This study seeks the biaxial strain in the (100) plane that brings the maximum zone-centre phonon frequency without LO shift of Ga2InSb3 (I-4m2) to 210 cm⁻¹, within 1 cm⁻¹, by means of PET-OMAD-S+D3(BJ) calculations with UPET 0.3.1. The available runs are restricted to settings of -1.2, 0, +1.2 and +2.4 %.

A first calculation is made at 0 %, giving 216 cm⁻¹. This value is too high, and since a single run does not indicate the direction of change, a second run is made at +2.4 %. It gives 210 cm⁻¹. The result agrees with the target of 210 cm⁻¹ within the tolerance, which concludes the search.